Among 12 crystals that contain indium, I looked for one with an elastic constant C12 of 67 GPa to within 5 GPa, running PW91 in SIESTA on one candidate after the other. Here is the formation energy of each candidate, taken from earlier calculations:

| candidate | formation energy (eV/atom) |
|---|---|
| AlIn2SbP2 (I-4m2) | -0.26 |
| AlIn2SbAs2 (I-4m2) | -0.26 |
| ScInN2 (R-3m) | -1.01 |
| Sc2InN3 (I4/mmm) | -1.43 |
| Y2InN3 (P-3m1) | -1.31 |
| AlInO3 (R-3c) | -2.27 |
| InH2F (P4/mmm) | -0.68 |
| Li2InNi (F-43m) | -0.18 |
| AlInO3 (R3m) | -2.29 |
| TaInO2 (P-6m2) | -1.92 |
| ScInN2 (P4/mmm) | -0.97 |
| ScInO3 (R3c) | -2.61 |

Earlier results for crystals that contain indium show that those with a higher formation energy mostly have a lower elastic constant C12. That guides the choice of the next candidate.

1. I started with ScInN2 (R-3m) and got an elastic constant C12 of 101 GPa.
2. That is too high, so the next pick has a higher formation energy: AlIn2SbP2, with -0.26 eV/atom. It gives 25 GPa.
3. A linear estimate from the last two points places the target near a formation energy of -0.67 eV/atom. The nearest candidate left is InH2F (-0.68 eV/atom), which gives 11 GPa.
4. This run on InH2F did not follow the expected trend, so the formation energy is not the only thing that counts. The search continues. Since the value falls short, a candidate with a lower formation energy comes next. That is ScInN2 (P4/mmm) (-0.97 eV/atom), which gives 65 GPa.

The value is acceptably close to 67 GPa, which makes this crystal the answer.